Using UPET with PET-OMat-S, we vary the biaxial strain in the (001) plane for Si13Ge3 (Pm) until its strain normal to the plane comes to -0.32 %, within 0.06 %. Calculations can be done at -1.5, -0.75, +0.75 and +1.5 % only, which sets the resolution of the answer.

The first run, at -0.75 %, gives 0.31 %. The value so far is too high. Since a crystal that is stretched in a plane usually gets thinner across it, the next run moves to +1.5 %. It gives -0.54 %. A linear estimate from the last two runs puts the target near +0.92 %. We run at +0.75 %, the closest available setting, and obtain -0.29 %. That meets the target of -0.32 % within the tolerance. The search ends after three runs.